The aim of this search is to find the strain along [110] under uniaxial stress at which the transverse strain of SrC2 (I4/mmm) reaches 0.37 %, within 0.04 %. The question is answered with r2SCAN calculations in the unnamed plane-wave code. Runs can be carried out only at -3, -1.5, +1.5 and +3 %, so the answer has to be found among these settings.

At +1.5 %, the first run gives a value of −0.19 %. A crystal that is stretched in one direction usually shrinks across it, as is known from physics. With the current value too low, this fixes the side on which the next setting lies, and −3 % was therefore run. Its result was 0.40 %. This is close enough to the target to end the search, which took two runs in total.